**Step by step: matching a target minimum direct gap among crystals that contain gallium**

Our goal is a crystal with a minimum direct gap of 0.775 eV, within 0.090 eV, chosen from 10 crystals that contain gallium. The calculations use PBE in GPAW 26.7.0, and we run them for one candidate at a time. The crystal structures used here were relaxed beforehand with a different method, PBEsol.

For each candidate, the mean atomic mass is already available. The table below lists it.

| candidate | structure | mean atomic mass (u) |
|---|---|---|
| GaInCu2O4 | P-3m1 | 47 |
| Ga3AsP2 | P3m1 | 58 |
| Y2ScGaN4 | P2/m | 44 |
| Ga2InAsP2 | Imm2 | 65 |
| Al3GaO6 | Cm | 25 |
| Ga8SbAs6P | Pmm2 | 73 |
| GaAl3N4 | C2/m | 26 |
| Y2AlGaN4 | P2/m | 41 |
| AlGa4As2P3 | Cm | 55 |
| ScGa2InO6 | P-3m1 | 40 |

Earlier calculations on crystals that contain gallium show a trend that guides our choice: crystals of this kind with a higher mean atomic mass mostly have a smaller minimum direct gap. We begin the search with ScGa2InO6. The result is 2.328 eV. To bring the value down, a crystal with a higher mean atomic mass is needed. Ga3AsP2, with a mean atomic mass of 58 u, gives 1.312 eV. From a straight line through the two most recent results, we aim for a mean atomic mass of about 68 u. The nearest candidate left is Ga2InAsP2, at 65 u, and the calculation gives 0.789 eV. This falls within the tolerance, so the search is complete after three runs, and this crystal is our answer.